**Screening crystals of space group I4mm that contain sulfur by volume per atom**

Which of 12 crystals of space group I4mm that contain sulfur has a volume per atom of 12.7 Å³, within 0.3 Å³? Each candidate is calculated in turn. The calculations use LDA in VASP 6.6.1. The mean atomic mass needs no calculation here. The known values are listed below.

```
candidate    mean atomic mass (u)
ZnCd4Te2S3                   86.6
Ca2ZrTiS2O4                  34.7
ZrTiSn2S2O4                  50.5
Cd4SnTe2S3                   92.0
Mg4SnTe2S3                   56.7
Ge4SnTe2S3                   76.1
Ni6SbS2                      59.8
InBiSO2                      77.6
MgCd4Te2S3                   82.5
ZrTiCd2S2O4                  49.2
Cd4GeTe2S3                   87.4
ZrTiPb2S2O4                  68.2
```

Earlier results cover crystals of space group I4mm that contain sulfur. In them, a larger volume per atom usually accompanies a higher mean atomic mass. That trend guides which candidate comes next. A first calculation for InBiSO2 gives 16.0 Å³. That is too high. The next candidate has a lower mean atomic mass. It is Ni6SbS2, with a mean atomic mass of 59.8 u. It gives 12.6 Å³. This is the crystal sought. The search is complete.